The task: find the thickness of a film with (110) faces that gives InAs (zinc blende) a minimum direct gap of 1.0 eV, within 0.1 eV. We use revPBE in PySCF. We use crystal structures that PBE relaxed beforehand. The available runs use 6.6, 10.9, 15.3 and 19.7 Å, and nothing lies in between.

At 10.9 Å, the first calculation yields 0.6 eV. We need a second point, because the value is too low and one run does not show the way. At 6.6 Å we get 0.9 eV. The search ends here, since the result matches 1.0 eV within the tolerance.